In this section, the biaxial strain in the (11-20) plane was sought at which the volume per atom of InN (wurtzite) reached 16.16 Å³ to within 0.02 Å³. The runs were made with PBE in CP2K 2026.2. Only the settings -2.25, -1.5, -0.75 and 0 % were open to calculation.

The first run, at 0 %, gave 16.29 Å³. Because stretching a crystal usually gives it more volume, and the value up to this point was too high, −0.75 % was taken as the next setting. It yielded 16.16 Å³. This met the target: at −0.75 %, the value was 16.16 Å³, after two runs in all.